The pressure needed for a target lattice parameter a in Ti3SnS8 (P-4m2)

Goal: find the pressure that brings the lattice parameter a of Ti3SnS8 (P-4m2) to 4.229 Å, give or take 0.010 Å. Method: PBE, code: VASP. Calculations can be done at 0, 5, 10 and 20 GPa, and at no other setting.

The first run, at 10 GPa, gives 4.149 Å.

Our last value was too low, and since pressure usually shortens the lattice parameters, we know where to look next. The run at 5 GPa gives 4.197 Å.

A straight line through the last two runs reaches the target at about 1.7 GPa. The nearest setting we can use is 0 GPa, and it gives 4.250 Å.

Between the neighbouring settings 0 GPa and 5 GPa the result passes through 4.229 Å, but neither run lands within the tolerance. The nearest is 0 GPa with 4.250 Å. A straight line between the two results puts the crossing at about 2.0 GPa. No setting is found.

The table below collects every run mentioned so far, kept in the order it was carried out.

```
pressure (GPa)	a (Å)
10	4.149
5	4.197
0	4.250
```